Using Quantum ESPRESSO 7.5 with PBEsol, I determine at which thickness of a film with (11-20) faces the electron affinity of AlBN2 (P3m1) is 2.84 eV, to within 0.03 eV. My calculations are restricted to the settings 4.3, 5.7, 7.1 and 8.6 Å, so I cannot evaluate any value in between.

My first calculation is at 4.3 Å, with a result of 3.17 eV.

5.7 Å is my second choice: the first run sat at one end of the available settings and returned a value that was too high, so the remaining options all lie on one side. The run with 5.7 Å gives 2.83 eV. This is close enough to 2.84 eV, so no further run is needed.